# Setting the density of HfTiO4 (Pmmm) through the biaxial strain in the (001) plane

The task is to find the biaxial strain in the (001) plane at which HfTiO4 (Pmmm) has a density of 7.022 g/cm³, within 0.020 g/cm³, using PET-MAD-S 1.6 in UPET. Calculations are available only at the following settings: -2, -1, 0, +1 and +2 %.

Starting at 0 %, the value comes out as 6.967 g/cm³.

It is known that stretching a crystal usually lowers its density. As the value is too low, the search moves to -2 % and obtains 7.199 g/cm³.

The target lies between the results at -2 % and 0 %, so the next run is at -1 %. It gives 7.081 g/cm³.

The search ends without a setting that meets the target. The settings -1 % and 0 % are adjacent, and their results enclose 7.022 g/cm³, yet both lie outside the tolerance. Of the two, 0 % comes closest with 6.967 g/cm³. Interpolating linearly gives about -0.5 %.